Calculations with SevenNet-0 in SevenNet are made one candidate at a time to find which of 10 crystals of space group P2/m has a Debye temperature of 403.63 K, within 10.00 K. The volume per atom of each candidate is known from earlier calculations and is listed below.

```
candidate    volume per atom (Å³)
Hf2TiVO8                     11.6
Mg3ZnO4                       9.8
Fe2NiPt3                     13.7
Mg3CdO4                      10.8
Fe4Ni5Pt                     11.7
Co3Cu5                       11.5
TaNb3S8                      20.9
Mg2ZnCd3Se6                  23.1
TaNb3O8                      12.2
TiTaW2                       16.6
```

As a guide, earlier data on crystals of space group P2/m show that the Debye temperature is mostly lower for those whose volume per atom is larger. First, Hf2TiVO8 is calculated. Its Debye temperature is 516.92 K. This is above the target, so the next candidate has a larger volume per atom: Fe2NiPt3, with a volume per atom of 13.7 Å³. It gives 256.33 K. Linear estimation from the last two results places the target near a volume per atom of 12.5 Å³. The closest remaining candidate is TaNb3O8, at 12.2 Å³, which gives 461.26 K. The search ends without a match. From the results so far and the rule that guided the search, the wanted crystal should have a volume per atom between 12.2 Å³ and 13.7 Å³, but none of the untried candidates lies in that interval. The closest result was that of TaNb3O8, at 461.26 K.